The task is to find, among 16 crystals of four elements, one whose band gap equals 0.878 eV within 0.100 eV. Calculations with PBE+D3(BJ) in GPAW are done one candidate at a time. The geometries were not relaxed with the same method. They had been relaxed with LDA in advance. Below, the candidates appear with their known mean atomic mass.

```
candidate    structure  mean atomic mass (u)
Ga6SbAs3N2        P3m1                    66
KLaSn2O6        P4/mmm                    51
AlIn2As2P           Cm                    73
Mg2SiGeN4         P2_1                    26
AlGa5AsP5           Cm                    50
Hg4TeSe2S         Amm2                   140
AlGaIn6N8         P3m1                    56
Na4SeSO8          F222                    24
Mg4TeSe2S         Amm2                    52
GaInBiAs          P3m1                   117
Zn2SiGeN4         P2_1                    36
Ga2InSbAs2        P3m1                    88
GaInSbAs           R3m                    95
Al3Ga5As5P3       P3m1                    56
NaLaSn2O6         Pmm2                    50
Ga3In2AuSb6       P3m1                   114
```

We draw on earlier results for crystals of four elements. In these, a higher mean atomic mass usually comes with a smaller band gap. The search is guided accordingly.

First, Na4SeSO8 is calculated. Its band gap is 4.088 eV. Too high. We move to a higher mean atomic mass and select GaInSbAs, with 95 u. There the value is 0.000 eV. Drawing a straight line through the last two points, we expect the target at a mean atomic mass of roughly 80 u. We take AlIn2As2P (73 u), the nearest remaining. The result is 0.837 eV. This crystal meets the requirement, and the search ends.